Volume per atom of ZnPt (P4/mmm) as a function of pressure

The aim here is to find the pressure at which ZnPt (P4/mmm) has a volume per atom of 14.37 Å³, give or take 0.04 Å³. Each run uses PBE in VASP 6.6.1. For this, the options are 0, 3, 6, 9 and 12 GPa, with nothing outside that list.

First up is 0 GPa, giving 14.62 Å³. So far the result is too high, and pressure lowers the volume per atom. That points to 6 GPa, and the run there gives 14.16 Å³. Drawing a straight line through the last two results puts the target near 3.3 GPa. We run the nearest available setting, 3 GPa, and get 14.38 Å³. At 3 GPa the result is 14.38 Å³, which meets the target of 14.37 Å³. That took three runs.